**Searching among crystals of space group R3 for a target band gap**

Calculations with PBE0@PBE in GPAW 26.7.0 are used, one candidate at a time, to find which of 12 crystals of space group R3 has a band gap of 4.935 eV to within 0.100 eV. Relaxed structures were taken from a prior step with r2SCAN.

Already known for all candidates, the mean atomic mass is collected in the table below.

| candidate | mean atomic mass (u) |
|---|---|
| AlGa3S6 | 42.85 |
| Y2GaInO6 | 45.83 |
| Mg2SiGeO6 | 24.53 |
| AlGa2InS6 | 47.36 |
| MgHfCdGeO6 | 48.38 |
| CsHgAs3O6 | 59.48 |
| AlGaIn2S6 | 51.87 |
| Na2BiSbO6 | 47.27 |
| Li2SbAsO6 | 30.66 |
| KNaNb2O6 | 34.39 |
| Al2GaInO6 | 33.45 |
| ZnCdSiGeO6 | 37.45 |

As earlier results for crystals of space group R3 show, those with a higher mean atomic mass tend to have a smaller band gap, which serves as a guide in choosing candidates.

For Na2BiSbO6, the first candidate, the band gap comes out as 3.913 eV. With the value too low, AlGa3S6 follows, having a lower mean atomic mass of 42.85 u. It gives 2.678 eV. Contrary to expectation, the value for AlGa3S6 moves away from the target. Clearly mean atomic mass is not the only factor, and the search continues. Next comes Li2SbAsO6, chosen for its lower mean atomic mass of 30.66 u because the last result was too low, and it yields 5.920 eV. The last two results, joined by a straight line, point to a mean atomic mass of about 34.36 u. With 34.39 u, KNaNb2O6 comes closest of the remaining candidates. Its result is 4.924 eV. With this result inside the tolerance, the search among crystals ends after four runs.